We wish to know the biaxial strain in its plane at which the maximum zone-centre phonon frequency without LO shift of ZnCdCl4 (single layer) comes to 240.8 cm⁻¹, give or take 0.5 cm⁻¹. Calculations with PBE, carried out in VASP 6.6.1, will settle the question. Only the settings 0, +0.5, +1 and +2 % can be computed. Intermediate values are not available.

The opening run is made at 0 %, and it returns 245.7 cm⁻¹.
The opening run, at an extreme setting, gave too high a value. That leaves settings on a single side. Next is +1 %, with a result of 240.5 cm⁻¹.
This meets the target of 240.8 cm⁻¹ within the tolerance, and the search ends after two runs.